## Finding the biaxial strain in the (0001) plane that gives Al4NiHg (R-3m) a set volume per atom

We want to find the biaxial strain in the (0001) plane at which the volume per atom of Al4NiHg (R-3m) reaches 17.31 Å³, within 0.03 Å³. We answer this with calculations using PBEsol in GPAW 26.7.0. The runs are limited to -3, -2, -1 and 0 %.

At 0 %, the first run gives 17.38 Å³. It is known that stretching a crystal usually gives it more volume. The current value is too high, so the next setting was −2 %. This run gave 17.06 Å³. The results at −2 % and 0 % are on either side of the target. We try −1 %, which lies between them. This gives 17.21 Å³. The settings −1 % and 0 % are neighbours. The target of 17.31 Å³ lies between their results. Neither result is within the tolerance. The closest one is 0 %, with 17.38 Å³. A straight line between the two results reaches the target at about −0.4 %.